Tuning the minimum direct gap of Zn2GeSnN4 (Pc) through the pressure

At which pressure does the minimum direct gap of Zn2GeSnN4 (Pc) come to 2.061 eV, within 0.010 eV? This is answered with calculations using HSE06@PBE in GPAW. The calculations used crystal structures that had been relaxed beforehand with PBE. At settings other than 0, 2.5, 5 and 7.5 GPa, no runs could be done.

The first run, at 0 GPa, gives 1.974 eV. With the first run at the limit of the range and its value too low, only the settings on the far side were left to try. 2.5 GPa came next and gave 2.062 eV. This is within the tolerance, so the search ended after two runs. An interpolation between the runs gives about 2.47 GPa as the setting for exactly 2.061 eV.